# Worked example: tuning the density of Ge3N4 (I-43d) through the pressure

Problem: at which pressure does the density of Ge3N4 (I-43d) reach 5.68 g/cm³, within 0.01 g/cm³? We answer this with SevenNet-0 calculations in SevenNet 0.13.0. Calculations are available only at the following settings: 0, 2, 4 and 6 GPa.

To start, we try 6 GPa, which gives 5.80 g/cm³.

So far the result is too high. We know that pressure raises the density. Following that, the next run uses 4 GPa and yields 5.74 g/cm³.

Fitting a straight line to the last two results puts the target at roughly 2.0 GPa. Running at 2 GPa, the nearest setting, gives 5.67 g/cm³.

Here the result meets the target within the tolerance, and the search is complete after three runs.